Which of 11 films that contain silicon has an electron affinity of 4.9 eV, within 0.1 eV? Each candidate is calculated in turn. The calculations use PBEsol in Quantum ESPRESSO. The crystal structures were relaxed beforehand with PBE.

The band gap of every candidate is known from earlier calculations. It is listed below.

| candidate | crystal structure | film | band gap (eV) |
|---|---|---|---|
| SiC(110) | zinc blende | 20.1 Å, H-capped | 1.431 |
| Si3GeO8(100) | Cmmm | 9.1 Å | 2.868 |
| MgSiO3(10-11) | R-3 | 7.9 Å | 3.160 |
| SiGeO4(010) | P2_12_12 | 9.4 Å | 3.109 |
| Y2Si2O7(110) | C2/m | 16.3 Å | 4.210 |
| GeSiC2(110) | I-42d | 11.1 Å, H-capped | 1.940 |
| SnSiO4(100) | – | 9 Å, O at the surface | 1.817 |
| Si2Ge3O10(001) | – | 7 Å, Si at the surface | 0.562 |
| SiO2(001) | P4_12_12 | 8.9 Å | 3.528 |
| SiSnSeO3(100) | – | 9 Å, Se at the surface | 0.460 |
| TiSiC2(11-20) | R3m | 9.6 Å | 0.741 |

Among films that contain silicon, a larger band gap mostly goes with a smaller electron affinity. Earlier results show this. The choice of candidate follows from it.

Si2Ge3O10(001) is calculated first. Its electron affinity is 7.0 eV. Too high. The next pick is Si3GeO8(100), whose band gap is larger, at 2.868 eV. The result is 4.9 eV. This crystal is the one sought. The search ends.